# Searching films that contain aluminium for a set ionisation energy

The task was to find, among 8 films that contain aluminium, one whose ionisation energy was 6.042 eV within 0.050 eV. Candidates were calculated one at a time with r2SCAN+D4 in VASP. The geometries used here came from an earlier relaxation with r2SCAN.

The table below lists the band gap of each candidate from earlier calculations.

```json
[
  {"candidate": "AlGaInN3(100)", "crystal structure": "P2_1", "film": "9.8 Å", "band gap (eV)": 1.7},
  {"candidate": "Al5GaN6(10-10)", "crystal structure": "P31m", "film": "14.1 Å", "band gap (eV)": 3.5},
  {"candidate": "Al2InSb3(100)", "crystal structure": "I-4m2", "film": "11.1 Å", "band gap (eV)": 0.8},
  {"candidate": "AlGa2P3(100)", "crystal structure": "C2", "film": "17.3 Å", "band gap (eV)": 1.4},
  {"candidate": "Al2GaBi3(010)", "crystal structure": "Imm2", "film": "20.2 Å", "band gap (eV)": 0.2},
  {"candidate": "Al5As3P2(100)", "crystal structure": "I-4m2", "film": "4.0 Å", "band gap (eV)": 2.4},
  {"candidate": "AlIn2SbP2(010)", "crystal structure": "Imm2", "film": "4.3 Å", "band gap (eV)": 1.2},
  {"candidate": "AlGa2As3(010)", "crystal structure": "Imm2", "film": "6.0 Å", "band gap (eV)": 0.6}
]
```

Earlier results for films that contain aluminium showed that those with a larger band gap mostly had a higher ionisation energy, and this guided the choice.

The ionisation energy of AlGa2As3(010), the first candidate, was 5.501 eV.

Since the result was too low, we chose AlGaInN3(100), with a larger band gap of 1.7 eV. It gave 5.540 eV.

This was too low, so the next candidate had a larger band gap: Al5As3P2(100), at 2.4 eV. It gave 5.907 eV.

The value fell short of the target, so we moved to a larger band gap and took Al5GaN6(10-10) (3.5 eV), which gave 6.017 eV.

That matched the target of 6.042 eV, so the search stopped after four runs.